### Locating the pressure at which Li2MoGeO6 (R-3) attains a target density

This study identifies, by calculation, the pressure required for the density of Li2MoGeO6 (R-3) to equal 4.936 g/cm³ within 0.010 g/cm³. All runs use r2SCAN as implemented in VASP. The settings considered here are limited to 0, 2, 4, 6 and 8 GPa.

A first run is performed at 0 GPa and gives 4.881 g/cm³. The result to date is too low. It is established that pressure raises the density, so the search continues with 4 GPa, for which a value of 4.991 g/cm³ is obtained.

The last two runs, joined by a straight line, indicate a setting of about 2.0 GPa. The nearest available choice is 2 GPa, returning 4.935 g/cm³. Agreement with 4.936 g/cm³ is thus achieved within the tolerance, concluding the search after three runs.